## Finding a crystal with a set formation energy among crystals of three elements

Of 16 crystals of three elements, we looked for one with a formation energy of -1.2154 eV/atom to within 0.0800 eV/atom, calculating the formation energy with r2SCAN in VASP for one candidate at a time. Earlier calculations had given the mean nearest-neighbour distance for every candidate, as listed below.

| candidate | mean nearest-neighbour distance (Å) |
|---|---|
| Cd5Te3Se2 (Cm) | 2.732 |
| SrPbO3 (P6_3mc) | 2.235 |
| HfSn3O8 (C2/m) | 2.062 |
| TaRhO4 (I4_1md) | 1.971 |
| La3ScN (Pm-3m) | 2.804 |
| ZrTaGe2 (P4/mmm) | 2.661 |
| Mg4Te3S (Cm) | 2.628 |
| Zn3Al2N4 (C2/c) | 1.867 |
| Rb2Cu3S4 (Fmmm) | 2.525 |
| Hf3Nb2N5 (R-3m) | 2.229 |
| SiGe4Sn (P3m1) | 2.462 |
| Na2LiF6 (P321) | 2.092 |
| ZrNiGe2 (P4/nmm) | 2.560 |
| Fe2CoGe (F-43m) | 2.465 |
| YSc4N5 (Immm) | 2.256 |
| YVSe4 (I4_1/amd) | 2.370 |

The choice was guided by earlier results for crystals of three elements: a larger mean nearest-neighbour distance mostly went with a higher formation energy.

First, TaRhO4 was calculated and gave -2.2134 eV/atom. Too low: the next choice was YVSe4, whose mean nearest-neighbour distance was larger at 2.370 Å. The result was -1.1998 eV/atom. That matched the target of -1.2154 eV/atom, so the search stopped after two runs.